**Comparing crystals that contain tungsten against a target shear modulus**

The aim is to find, among 13 crystals that contain tungsten, a crystal with a shear modulus of 60 GPa within 2 GPa. Candidates are calculated one after another with SevenNet-0 in SevenNet. Below, the formation energy of each candidate is given as found in earlier calculations.

```
candidate     structure  formation energy (eV/atom)
WSiGe            P4/mmm                     -0.1692
TaWCN              P3m1                     -0.2934
NbW4MoSi8Ge4       Amm2                     -0.3083
ZrWC2             P-6m2                     -0.1741
Ti2TaCo8W           R3m                     -0.2604
HfW3Mo2N6          C2/m                     -0.5638
Ta2Nb2WMoP6        Amm2                     -0.8060
TaWMoN3            P3m1                     -0.5396
ReW7               C2/m                     -0.0316
AlCo2W           P4/mmm                     -0.2145
Cr3Pt2W3            R32                     -0.1109
NbCo3Rh3W         P-4m2                     -0.2140
TiWC               P3m1                     -0.5578
```

Among crystals that contain tungsten, a higher formation energy mostly goes with a lower shear modulus, according to earlier results. The search uses this to choose the next candidate.

1. First in line is ReW7, with a calculated value of 35 GPa.
2. Since the value is too low, we turn to Ti2TaCo8W, with a lower formation energy of -0.2604 eV/atom. The result is 61 GPa.

This crystal meets the target within the tolerance, which ends the search after two runs.